## Screening of crystals that contain strontium for a target elastic constant C12

The question addressed is which of 16 crystals that contain strontium has an elastic constant C12 of 67.1 GPa, within 2.0 GPa. The elastic constant C12 is calculated one candidate at a time with PET-MAD-S 1.6 in UPET 0.3.1.

The following table lists the mean nearest-neighbour distance of the candidates, taken from earlier calculations.

```
candidate,mean nearest-neighbour distance (Å)
Sr2LaIn (Heusler),3.610
SrCl2 (fluorite),3.026
BaSrCl2F2 (R-3m),2.799
SrBi3 (Cu3Au type),3.569
Sr3Te2O9 (R-3c),2.089
Sr3P2O8 (R-3m),1.760
NaSr2AsI2 (P-6m2),3.186
SrLa2In (Heusler),3.510
Sr2VAlO6 (P4/mmm),2.019
SrMgS2 (R-3m),2.755
SrCa2F6 (I4/mmm),2.393
KSr2AsBr2 (P-6m2),3.206
SrAgSi3 (I4mm),2.676
SrCdSbF (P4/nmm),2.726
SrHg2 (P6/mmm),3.114
SrAl2Ga2 (P-3m1),2.710
```

In choosing candidates, use is made of earlier results for crystals that contain strontium, in which a lower elastic constant C12 was mostly found where the mean nearest-neighbour distance was larger. A first calculation was made for SrMgS2, giving 41.5 GPa. Since the result was too low, Sr3Te2O9 was chosen next for its smaller mean nearest-neighbour distance of 2.089 Å. A value of 68.3 GPa was obtained. The target of 67.1 GPa is met by this crystal, so the search is ended here.